Runs with PBE in VASP search for the pressure that brings the maximum atomic spin moment of La4NiPdO8 (C2/m) to 1.065 μB, within 0.020 μB. The available settings are 0, 1.5, 3 and 4.5 GPa, and nothing in between can be run.

Run one: 0 GPa, giving 1.214 μB. Already at an end of the range, the first run gave a value that is too high. That leaves settings on one side only. Next is 3 GPa, which gives 1.001 μB. A straight line through the last two runs reaches the target near 2.1 GPa. The nearest available setting is 1.5 GPa, which gives 1.113 μB. Between 1.5 GPa and 3 GPa, two neighbouring settings, the result passes 1.065 μB. Neither is close enough. 1.5 GPa is nearest, with 1.113 μB. By a straight line, the target would be reached at about 2.1 GPa.